This entry records the search for a crystal, among 16 crystals that contain bismuth, with a formation energy of -0.8925 eV/atom, within 0.1000 eV/atom. The formation energy is calculated with PBE in VASP, one candidate at a time.

The mean atomic mass of each candidate is already known and is listed below.

| candidate | structure | mean atomic mass (u) |
|---|---|---|
| K3BiSbCl9 | P3m1 | 54.79 |
| V3BiSb | R-3m | 96.71 |
| NaLuBiI | P4/mmm | 133.46 |
| ScAlGaBiO6 | R3 | 44.66 |
| Sr2TiBiSe6 | P4/mmm | 90.59 |
| AgBiSe2 | R-3m | 118.70 |
| AuHg2Bi | F-43m | 201.78 |
| NaTi2BiO6 | P4mm | 42.37 |
| Y4Fe3Bi8 | P-4m2 | 146.33 |
| Fe4NiBi2 | I4/mcm | 100.00 |
| LiPtRhBi | F-43m | 128.48 |
| NaLiBi2O6 | Cmmm | 54.39 |
| Cd4BiAsCl2 | P3m1 | 100.56 |
| K6BiSb | P-6m2 | 70.67 |
| Bi4Sb | I4/mmm | 191.54 |
| Fe3Bi3S8 | R-3m | 75.07 |

Among crystals that contain bismuth, earlier results indicate that a higher mean atomic mass mostly goes with a higher formation energy. The choice of candidates follows this trend. The search begins with Bi4Sb, for which the calculated formation energy is 0.1524 eV/atom. That is too high, so the next candidate has a lower mean atomic mass: LiPtRhBi, at 128.48 u. It gives -0.2278 eV/atom. Too high, so Sr2TiBiSe6 is tried next, with a lower mean atomic mass of 90.59 u. Its result is -0.8876 eV/atom. With this result inside the tolerance, the crystal sought has been found after three runs.